The biaxial strain in the (001) plane at which ZnS (zinc blende) reaches a given bulk modulus

The question here is what biaxial strain in the (001) plane brings the bulk modulus of ZnS (zinc blende) to 89.38 GPa, within 0.50 GPa. Runs with PBEsol in Quantum ESPRESSO are used to find it. Within this data set, results can only be looked up at -3, -2, -1 and 0 %.

Starting at 0 %, the calculation gives 80.02 GPa. The first run used a setting at one end of the available range, and its value came out too low. Only settings on one side of it remain, so the next run uses −2 %. It gives 85.68 GPa. Following a straight line through the two most recent runs, the target would be met at roughly −3.3 %. At −3 %, the nearest setting, the result is 89.09 GPa. Since this falls within the tolerance, the search is complete.